## The biaxial strain in the (001) plane at which Sr2TiTaO6 (P4/mmm) reaches a given density

This part of the data set asks at which biaxial strain in the (001) plane the density of Sr2TiTaO6 (P4/mmm) reaches 6.533 g/cm³, within 0.010 g/cm³. The answer comes from calculations with PET-MAD-S 1.6 in UPET. The data set contains runs for -0.75, 0, +0.75 and +1.5 %, and for no other settings.

The first setting tried is -0.75 %, and the result is 6.673 g/cm³.

The current value is too high, and stretching a crystal usually lowers its density. The search therefore moves to +0.75 %, which gives 6.528 g/cm³.

That lies close enough to the target of 6.533 g/cm³, so no further runs are needed.

For exactly 6.533 g/cm³, interpolation between the runs gives a setting of about +0.698 %.